Screening crystals of space group I-4m2 for a target maximum zone-centre phonon frequency without LO shift

Using MACE 0.3.16 with MACE-MPA-0, the workflow calculates the maximum zone-centre phonon frequency without LO shift of 11 crystals of space group I-4m2 one by one until it finds a value of 323.69 cm⁻¹, within 10.00 cm⁻¹. The table below lists the bulk modulus of each candidate, as known from earlier calculations.

```
candidate,bulk modulus (GPa)
ZrCoMoSi2,177.0
Na2LaNdO4,87.3
AlGa2SbAs2,58.7
SiGe,79.2
Al3SbAs2,67.3
ZrCoNiSi2,174.9
CdHgTeSe,36.2
CaZn2O3,96.1
ErCoAgB2,137.6
SmFeNiSn2,77.2
Ag3Pd3Sb2,98.8
```

In earlier results for crystals of space group I-4m2, crystals whose bulk modulus is higher mostly have a maximum zone-centre phonon frequency without LO shift that is higher, which serves as a guide for the selection. For SiGe, the first crystal calculated, the maximum zone-centre phonon frequency without LO shift is 412.07 cm⁻¹. With the last result too high, AlGa2SbAs2 is chosen next for its lower bulk modulus of 58.7 GPa. Its calculation gives 326.82 cm⁻¹. Since the result lies within the tolerance around the target of 323.69 cm⁻¹, this crystal is the one sought, and the search is complete.